The biaxial strain in the (0001) plane needed for a given density of GaInO3 (P6_3/mmc)

The aim is to find the biaxial strain in the (0001) plane that brings the density of GaInO3 (P6_3/mmc) to 6.66 g/cm³, to within 0.01 g/cm³. Each run is a calculation with r2SCAN in the unnamed code. Calculations are available only at -1.6, -0.8, 0, +0.8 and +1.6 %.

The search begins at −0.8 %, which gives 6.77 g/cm³. The value found up to this point is too high. Stretching a crystal usually lowers its density, so the search moves to +0.8 %, where the result is 6.66 g/cm³. The result is within the tolerance, and with that the search is complete after two runs.